### Finding the strain along [1-100] under uniaxial stress that gives InSe (R3m) the wanted band gap

For InSe (R3m), we search for the strain along [1-100] under uniaxial stress that gives a band gap of 0.26 eV within 0.01 eV, calculating each setting with LDA in FLEUR MaX-R8.1. We did not relax the structures again, since they had already been relaxed with HSE06+D3. Keep in mind that calculations are available only at -3, -2, -1 and 0 %, so the answer has to be one of these settings.

The calculation at −3 % comes out at 0.43 eV. Result of the first run, at an extreme setting: too high. Settings on one side are therefore excluded, and −1 % is run next. It gives 0.31 eV. A straight line through the last two runs reaches the target at about −0.2 %. The nearest available setting is 0 %, which gives 0.26 eV. The target is met within the tolerance, and the search is complete.